**Target density for TaV2MoP4 (P-6m2): a scan over biaxial strain in the (0001) plane**

At which biaxial strain in the (0001) plane does TaV2MoP4 (P-6m2) have a density of 7.691 g/cm³, to within 0.020 g/cm³? We address this with PET-MAD-S 1.6 calculations in UPET. Calculations could be carried out at -3, -2, -1 and 0 % and at no other settings.

We begin at −2 %. The result is 7.587 g/cm³.

The result so far is too low. It is known that stretching a crystal usually lowers its density. The next run therefore uses −3 %. It gives 7.702 g/cm³.

The result is within the tolerance. No further runs are needed.

By interpolation, the setting for exactly 7.691 g/cm³ is about −2.90 %.